I wanted to find, among 10 crystals that contain mercury, one with a volume per atom of 34.32 Å³ give or take 0.70 Å³. Each candidate was calculated in turn with PET-MAD-S 1.6 in UPET 0.3.1.

The mean atomic mass is already known for every candidate, as listed below.

```json
[
  {"candidate": "ZnHg2N2", "structure": "I4/mmm", "mean atomic mass (u)": 99},
  {"candidate": "HgCdTe2", "structure": "P-6m2", "mean atomic mass (u)": 142},
  {"candidate": "BaHgF4", "structure": "R-3m", "mean atomic mass (u)": 69},
  {"candidate": "SrCaHgSn", "structure": "I-4m2", "mean atomic mass (u)": 112},
  {"candidate": "Mg3Hg2Te5", "structure": "I-4m2", "mean atomic mass (u)": 111},
  {"candidate": "Hg4SeS3", "structure": "P-43m", "mean atomic mass (u)": 122},
  {"candidate": "HgPbSe2", "structure": "P4/mmm", "mean atomic mass (u)": 141},
  {"candidate": "Zn2CdHgTe4", "structure": "Cm", "mean atomic mass (u)": 119},
  {"candidate": "Hg5TeS4", "structure": "I-4m2", "mean atomic mass (u)": 126},
  {"candidate": "Zn3Hg2SeS4", "structure": "I-4m2", "mean atomic mass (u)": 80}
]
```

For crystals that contain mercury, earlier results show that those with a higher mean atomic mass mostly have a larger volume per atom, so I used that to guide the choice.

1. For Zn2CdHgTe4, my first candidate, the volume per atom is 31.81 Å³.
2. To bring the value up, Hg5TeS4 is chosen for its higher mean atomic mass (126 u). Result: 27.84 Å³.
3. That result for Hg5TeS4 goes against the trend, so the mean atomic mass alone doesn't decide it. I continued from this point. To bring the value up, HgCdTe2 is chosen for its higher mean atomic mass (142 u). Result: 34.53 Å³.

So this crystal is the answer, after three runs.